At what biaxial strain in the (100) plane does the density of Na4TeO5 (P-1) reach 3.95 g/cm³, within 0.01 g/cm³? To be settled by PBE calculations in VASP. The available settings are -3.6, -2.4, -1.2 and 0 %. No runs are possible between or beyond them.

First run at 0 %: 3.88 g/cm³. −2.4 % next, because the value is too low and stretching a crystal usually lowers its density. Result: 4.03 g/cm³.

A straight line through the last two runs reaches the target at about −1.1 %. Nearest available setting is −1.2 %, which gives 3.95 g/cm³. Inside the tolerance, so search finished. Total: three runs.